**Selecting from crystals with the cubic perovskite structure by density**

We have 11 crystals with the cubic perovskite structure and want one with a density of 4.3 g/cm³, give or take 0.2 g/cm³. The density is obtained from PBE calculations in VASP 6.6.1, for one candidate after another.

We already have the mean atomic mass for all candidates. These values are listed here.

| candidate | mean atomic mass (u) |
|---|---|
| MgSiSe3 | 58 |
| MoBrF3 | 47 |
| LaHfSb3 | 137 |
| TaCrS3 | 66 |
| RuMoGe3 | 83 |
| RbCrCl3 | 49 |
| GaPbI3 | 132 |
| NaCdI3 | 103 |
| NbNiTe3 | 107 |
| InWSe3 | 107 |
| NaFeCl3 | 37 |

The choice is guided by what earlier results show for crystals with the cubic perovskite structure, namely that a higher mean atomic mass mostly comes with a higher density.

Our first choice is NaFeCl3. Its density is 2.6 g/cm³. The value is below the target, so we turn to a crystal with a higher mean atomic mass. For TaCrS3, at 66 u, the result is 5.0 g/cm³. A linear estimate based on the last two results suggests a mean atomic mass of about 58 u. We therefore calculate MgSiSe3, whose mean atomic mass of 58 u is the nearest remaining, and find 4.2 g/cm³. This result is within the tolerance of the target value, so the search stops, having needed three runs.